## Matching a wanted maximum atomic spin moment within crystals with the spinel structure that contain oxygen

Which of 12 crystals with the spinel structure that contain oxygen has a maximum atomic spin moment of 2.32 μB, within 0.10 μB? The maximum atomic spin moment is calculated with PBE in Quantum ESPRESSO 7.5, one candidate at a time. The table lists the volume per atom of each candidate, as obtained in earlier calculations.

```
candidate  volume per atom (Å³)
Co2CuO4                    9.55
Al2CoO4                    9.76
Ni2CuO4                    9.85
CdFe2O4                   12.22
MnIn2O4                   13.49
Cr2NiO4                   10.36
MnGa2O4                   11.11
MnCr2O4                   10.81
Al2CuO4                    9.74
FeAl2O4                    9.91
Fe2CoO4                    9.55
MnAl2O4                   10.11
```

The choice is guided by earlier results for crystals with the spinel structure that contain oxygen: where the volume per atom is larger, the maximum atomic spin moment is mostly larger as well. For Fe2CoO4, the first candidate, the maximum atomic spin moment is 1.80 μB. Too low, hence a larger volume per atom. MnAl2O4, at 10.11 Å³, gives 3.88 μB. A linear estimate from the last two results places the target near a volume per atom of 9.69 Å³. The closest remaining candidate is Al2CuO4, at 9.74 Å³, giving 0.63 μB. By a straight line through the last two results, the target lies at a volume per atom of about 9.93 Å³. FeAl2O4 (9.91 Å³) is nearest and yields 3.17 μB. This is too high, so a crystal with a smaller volume per atom comes next: Al2CoO4, with 9.76 Å³. It gives 2.37 μB. With the result inside the tolerance of the target, this crystal is the one sought. The search took five runs.